At which pressure does the minimum direct gap of Si3Ge (P2_1/m) come to 0.440 eV, within 0.004 eV? We answer this with r2SCAN calculations in GPAW. The available settings are limited to 0, 1.5, 3 and 4.5 GPa.

Run 1 at 4.5 GPa gives 0.414 eV. Since the first run, at an extreme setting, came out too low, settings on only one side are left. Next: 1.5 GPa, giving 0.473 eV. A straight line through the last two runs reaches the target at about 3.2 GPa. The nearest available setting, 3 GPa, gives 0.443 eV. This is close enough to the target, and the search ends after three runs.

Runs to date, in order of execution:

| pressure (GPa) | minimum direct gap (eV) |
|---|---|
| 4.5 | 0.414 |
| 1.5 | 0.473 |
| 3 | 0.443 |